Selecting from sheets that contain germanium by minimum direct gap

Among 8 sheets that contain germanium, the aim is a minimum direct gap of 1.28 eV within 0.04 eV. Candidates are calculated one after another with optB88-vdW in CP2K 2026.2. From earlier calculations, the mean nearest-neighbour distance of every candidate is already known, as listed below.

```
candidate            form  mean nearest-neighbour distance (Å)
GeBiSbTe4    single layer                               3.0455
Ge5Pb3Se5S3  single layer                               2.6150
Ge5Sn3Se5S3  single layer                               2.5938
GeSb2Te2S2   single layer                               2.8433
GeSe         single layer                               2.5842
Ge2SeS           2 layers                               2.5145
GeSnS4       single layer                               2.4949
GeSnBi4Te8   single layer                               3.0715
```

In earlier results for sheets that contain germanium, those with a larger mean nearest-neighbour distance were mostly the ones with a smaller minimum direct gap. This is used to pick the next candidate.

A first calculation, for Ge5Pb3Se5S3, yields a minimum direct gap of 1.14 eV.

The next candidate, GeSe, has a smaller mean nearest-neighbour distance (2.5842 Å), as the last result was too low. It gives 2.59 eV.

The next candidate, Ge5Sn3Se5S3, has a larger mean nearest-neighbour distance (2.5938 Å), as the last result was too high. It gives 1.26 eV.

This is the crystal that was looked for, and the search ends here.